## Formation energy across crystals that contain tungsten: search for a target value

The goal is a formation energy of 0.52 eV/atom, with a tolerance of 0.08 eV/atom. We go through 15 crystals that contain tungsten one at a time and calculate the formation energy with PBEsol in the unnamed code.

Earlier calculations provide the following values of the volume per atom for the candidates.

```json
[
  {"candidate": "WMoSn2O10", "structure": "Pm", "volume per atom (Å³)": 16.089},
  {"candidate": "WMoN", "structure": "I-4m2", "volume per atom (Å³)": 11.835},
  {"candidate": "Ti3W3Si4", "structure": "Amm2", "volume per atom (Å³)": 14.327},
  {"candidate": "RuW", "structure": "WC type", "volume per atom (Å³)": 14.533},
  {"candidate": "WMo", "structure": "Imma", "volume per atom (Å³)": 15.512},
  {"candidate": "WSi2", "structure": "fluorite", "volume per atom (Å³)": 16.559},
  {"candidate": "WMoSiGe3", "structure": "Cm", "volume per atom (Å³)": 14.477},
  {"candidate": "MgZnW2O6", "structure": "R3", "volume per atom (Å³)": 10.542},
  {"candidate": "NbCrW2N4", "structure": "P3m1", "volume per atom (Å³)": 9.653},
  {"candidate": "IrWO5", "structure": "Amm2", "volume per atom (Å³)": 12.933},
  {"candidate": "WSn3O8", "structure": "Immm", "volume per atom (Å³)": 12.262},
  {"candidate": "NbWO4", "structure": "Cmmm", "volume per atom (Å³)": 11.302},
  {"candidate": "W2MoSi6", "structure": "C2/m", "volume per atom (Å³)": 13.329},
  {"candidate": "HfWMoC3", "structure": "P3m1", "volume per atom (Å³)": 10.771},
  {"candidate": "NbAl2Co8W", "structure": "P3m1", "volume per atom (Å³)": 11.632}
]
```

The choice follows a trend in earlier results for crystals that contain tungsten: where the volume per atom is larger, the formation energy is mostly higher as well.

For the first candidate, WMoN, the calculation yields a formation energy of -0.32 eV/atom. This is too low, so the next candidate has a larger volume per atom: Ti3W3Si4, at 14.327 Å³. It gives -0.58 eV/atom. With Ti3W3Si4, the result moves the wrong way despite the rule of thumb. Other factors besides the volume per atom matter, and the search goes on. To bring the result up toward the target, we choose a larger volume per atom: WSi2 with 16.559 Å³, giving 0.48 eV/atom. This crystal matches the target of 0.52 eV/atom, so no further candidate is needed.